We seek the biaxial strain in the (110) plane at which CuAgRu (I4mm) has a volume per atom of 13.84 Å³, to within 0.01 Å³. The volume per atom is calculated with PBEsol using VASP. Consider only 0, +0.5, +1 and +1.5 %, since runs at any other setting are not possible here.

The first run, at 0 %, gives 13.80 Å³. The current result is too low. It is known that stretching a crystal usually gives it more volume. The search therefore moves to +1 %, which gives 13.89 Å³. The line through the two most recent results meets the target at roughly +0.44 %. Rounded to an available setting, this is +0.5 %, giving 13.84 Å³. This lies within the tolerance, and the search ends.